This search looks for the biaxial strain in the (10-10) plane that brings the minimum direct gap of Mg2Zn2SeS3 (P3m1) to 2.558 eV, to within 0.020 eV, using r2SCAN calculations in VASP. Before these calculations, all structures had been relaxed with PBEsol. The workflow accepts 0, +0.8, +1.6 and +2.4 % as settings and no others.

At 0 %, the first run yields 2.655 eV. With the first run at an end of the range and its value too high, only one direction is left to explore. The workflow continues with +0.8 %: 2.547 eV.

The result matches the target 2.558 eV within the tolerance, so no further runs are needed. Interpolation between the runs places the exact value of 2.558 eV at about +0.719 %.